**A search over biaxial strain in its plane for a chosen maximum zone-centre phonon frequency without LO shift of HfSeS (single layer)**

To find the biaxial strain in its plane at which HfSeS (single layer) had a maximum zone-centre phonon frequency without LO shift of 300.3 cm⁻¹, within 0.6 cm⁻¹, a series of PET-MAD-S 1.6 calculations was run in UPET. The calculations were restricted to the settings -1, -0.5, 0, +0.5 and +1 %, and no other values were accessible.

A first run was made at +1 % and gave 297.6 cm⁻¹.

At the outermost setting the value was too low. This left the settings on one side only, and of these +0.5 % was taken next. It gave 300.5 cm⁻¹. The search was therefore finished, having reached 300.3 cm⁻¹ within the tolerance.